### Finding the biaxial strain in the (001) plane that gives NdS (rock salt) a chosen density of states near the Fermi level

Using PBE in PySCF, I searched for the biaxial strain in the (001) plane at which NdS (rock salt) has a density of states near the Fermi level of 0.98 states/eV per atom, within 0.01 states/eV per atom. Only the settings -1, 0, +1 and +2 % are open to calculation here.

I started at 0 %, which gives 1.47 states/eV per atom.

This is above the target. To learn which way to go, I made a second run at -1 % and obtained 1.54 states/eV per atom.

The last step went the wrong way, so I ran +1 %, on the other side. It gives 1.01 states/eV per atom.

Not yet far enough, though in the right direction. At +2 % the result is 0.98 states/eV per atom.

The result meets the target of 0.98 states/eV per atom within the tolerance, so the search ends after four runs.

All runs are collected in the following table in the order in which they were carried out.

| strain (%) | DOS within 0.2 eV of the Fermi level (states/eV per atom) |
|---|---|
| 0 | 1.47 |
| -1 | 1.54 |
| 1 | 1.01 |
| 2 | 0.98 |